One of 12 films with (001) faces that contain oxygen is to be found whose electron affinity is 4.67 eV, to within 0.10 eV. WC calculations in SIESTA treat one candidate at a time. Relaxation of the structures was done first, with PBEsol.

The band gap of each candidate is known from earlier calculations and listed below.

```
candidate        crystal structure                    film  band gap (eV)
HfTiO4(001)                   P2/c                   7.6 Å          2.335
Na2SO4(001)                   Fddd                   6.2 Å          4.979
Al2Ga2GeO8(001)               C2/m                   7.6 Å          1.207
Zr3Se2O4(001)                    –  8 Å, Se at the surface          0.767
ZnSiO3(001)                   C2/m                  22.1 Å          2.771
SrWO4(001)                  I4_1/a                  11.8 Å          4.301
ZrTiO4(001)                   P2/c                  12.7 Å          2.204
HfGeO4(001)                   P2/c                   9.9 Å          2.532
Sr2TiO4(001)                I4/mmm                  18.8 Å          1.942
BaLa2HfO6(001)              P2_1/c                  13.1 Å          3.249
TiO2(001)                 I4_1/amd                   9.6 Å          1.406
CdSe2O5(001)                  C2/c                  13.1 Å          3.010
```

For films with (001) faces that contain oxygen, a larger band gap has mostly gone with a smaller electron affinity in earlier results, and the choice follows this.

The first candidate is Al2Ga2GeO8(001). Its electron affinity comes out as 5.54 eV. Too high, so next a crystal with a larger band gap: Sr2TiO4(001), at 1.942 eV. It gives 1.61 eV. The last two results give a linear estimate of about 1.370 eV for the band gap. Among the rest, TiO2(001) (1.406 eV) is nearest. It gives 4.63 eV. This crystal meets the target 4.67 eV, and the search ends.